**Finding the thickness of a film with (10-10) faces at which MnPdTe2 (P-3m1) reaches a target work function**

At which thickness of a film with (10-10) faces does the work function of MnPdTe2 (P-3m1) reach 4.823 eV, within 0.008 eV? We answer this with PBEsol calculations in Quantum ESPRESSO. Only a fixed set of settings can be used. These are 3.6, 7.1, 10.7 and 14.3 Å.

The first run, at 3.6 Å, gives 4.691 eV.

We started at an extreme setting. The value there is too low. This leaves settings on one side only. Next comes 10.7 Å, with a result of 4.821 eV. This is close enough to 4.823 eV. The search ends after two runs.